### Search among crystals that contain calcium for a target formation energy

Among 13 crystals that contain calcium, one with a formation energy of -2.5945 eV/atom (tolerance 0.1000 eV/atom) is sought. Candidates are calculated one by one using MACE-MPA-0 in MACE 0.3.16. Starting point: volume per atom per candidate, from earlier calculations.

| candidate | structure | volume per atom (Å³) |
|---|---|---|
| CaGe2 | CdI2 type | 23.3 |
| SrCaLi8B4O12 | P2/m | 10.7 |
| CaZn3S4 | Amm2 | 23.9 |
| Ba2CaHf3O9 | P4/mmm | 14.5 |
| Ca3Ag8 | Im-3m | 23.2 |
| SrCaHfRuO6 | I-4 | 12.9 |
| Ca2NbSnO6 | I4/m | 13.0 |
| CaRu2SnO6 | R32 | 11.9 |
| CaHfAs2 | R-3m | 22.9 |
| Ca3CdC4O12 | P-1 | 12.8 |
| Ca2GaCuTe4 | I-42m | 36.4 |
| SrCa2Te3 | C2/c | 34.5 |
| CaHfTiSnO6 | F-43m | 13.0 |

In earlier results for crystals that contain calcium, volumes per atom and formation energies mostly moved in the same direction: a larger volume per atom, a higher formation energy. This trend guides the selection here.

1. First candidate: SrCa2Te3. Calculated formation energy: -1.7023 eV/atom.
2. This is too high, so a crystal with a smaller volume per atom is next: CaGe2, with 23.3 Å³. It gives -0.4582 eV/atom.
3. Against the rule of thumb, the result for CaGe2 increased the distance to the target. Volume per atom does not account for everything, so further candidates are calculated. Since the result is above target, SrCaLi8B4O12 is chosen for its smaller volume per atom of 10.7 Å³. It gives -2.5736 eV/atom.

The value agrees with -2.5945 eV/atom within tolerance, which identifies this crystal as the one being searched for.